We search for the biaxial strain in the (001) plane that sets the in-plane stress of Fe3Co2Ni7 (P-4m2) to 1.8 GPa within 0.3 GPa. Each run uses SevenNet-0 in SevenNet. Calculations are available only at -2.4, -1.2, +1.2 and +2.4 %.

We start at −1.2 %. This gives −1.7 GPa. The current result is too low. It is known that more stretching needs more tensile stress. This points to +2.4 %, which yields 3.2 GPa.

Fitting a straight line to the last two points gives roughly +1.4 %. The nearest setting we can use is +1.2 %. It returns 1.8 GPa. The search is complete after three runs, as this result lies within the tolerance.